Using PET-OMAD-S in UPET 0.3.1, we calculate the density of 13 crystals that contain arsenic, one at a time, until we find one at 5.210 g/cm³ within 0.100 g/cm³. The following table gives the known mean atomic mass for every candidate.

```
candidate             mean atomic mass (u)
Al2GaSb2As (I-4m2)                    73.7
GaIn2As3 (P-3m1)                      87.4
Na4Au2SbAs (Amm2)                     85.3
GaB4As5 (Cm)                          48.8
Zn2SnPbSb2As2 (Ama2)                 106.3
Ga3In3Sb2AsP3 (Cm)                    80.4
Al2SbAs (P-4m2)                       62.7
BaHgAs (P6_3/mmc)                    137.6
AlGa3Bi2As2 (Cmm2)                   100.5
GaIn4Sb3As2 (Cm)                     104.4
ZnSnAs2 (P-4m2)                       83.5
Al2BAsP2 (Imm2)                       33.6
AlAs (R-3m)                           51.0
```

When choosing among crystals that contain arsenic, it helps that a higher mean atomic mass has mostly gone with a higher density in earlier results for such crystals. We let this guide the search.

The search opens with GaIn2As3, whose calculated density is 6.829 g/cm³. The value lies above the target, so we turn to AlAs, whose mean atomic mass of 51.0 u is lower. It comes out at 3.555 g/cm³. From a straight line through the previous two results, the target should sit at a mean atomic mass near 69.4 u. The best match left is Al2GaSb2As, whose mean atomic mass is 73.7 u, and it gives 4.576 g/cm³. Joining the last two results with a straight line points to a mean atomic mass of about 87.8 u. Among the remaining crystals, Na4Au2SbAs is closest with 85.3 u. It yields 5.995 g/cm³. A straight line through the last two results puts the target at a mean atomic mass of about 78.9 u. Of the candidates left, Ga3In3Sb2AsP3 comes nearest (80.4 u), and it gives 5.178 g/cm³. With that, this crystal meets the target of 5.210 g/cm³, and no further candidates need checking.